We want the band gap of Pb2TeS (R-3m) to be 0.34 eV, within 0.01 eV. The question is which share of Te replaced by Se gives this. Calculations with LDA in GPAW answer it. Before these calculations, the structures had been relaxed with PBEsol. Only the following settings can be computed: 0, 33.3, 66.7 and 100 %.

The first run is at 66.7 %. It gives 0.26 eV. The value is below the target. We do not yet know the direction. A second run at 100 % gives 0.21 eV. Fit a straight line to the last two points. The target falls at about 13 %. So the next run is at 0 %. It gives 0.45 eV. A straight line through the last two runs reaches the target at about 46 %. The nearest setting available is 33.3 %. It gives 0.34 eV. The target of 0.34 eV is reached within the tolerance. The search ends after four runs.